Question: at which share of Al replaced by B does the transverse speed of sound of AlAs (zinc blende) reach 3.35 km/s, within 0.05 km/s? Calculations with PET-OMAD-S in UPET 0.3.1 answer it. Runs are available only at 0, 25, 50, 75 and 100 %.

At 0 %, the first run gives 3.15 km/s. First run: extreme setting, value too low. Remaining settings lie on one side. Run at 50 % gives 3.49 km/s.

A straight line through the last two runs reaches the target at about 29 %. The nearest setting available is 25 %. It gives 3.26 km/s. No setting meets the target. The target of 3.35 km/s lies between the results for 25 % and 50 %, but neither is within the tolerance. The closest is 25 %, with 3.26 km/s. A straight line between the two results reaches 3.35 km/s at about 35 %.